The task is to find the strain along [010] under uniaxial stress that brings the transverse strain of Co2RhIr (Cm) to −0.38 %, within 0.03 %. Each run is a calculation with PET-OMat-S in UPET 0.3.1. Only the settings -2, -1, +1 and +2 % are available for the calculations.

The first run is at −2 %. It gives 0.16 %. Physics helps here: a crystal that is stretched in one direction usually shrinks across it. The current value is too high. So we move to −1 %. Its result is 0.13 %.

We are closer, but still short of the target. We push on to +2 % and get −0.39 %. The value matches the target within the tolerance. The search is complete after three runs. Interpolation between the calculated points gives about +1.94 % for exactly −0.38 %.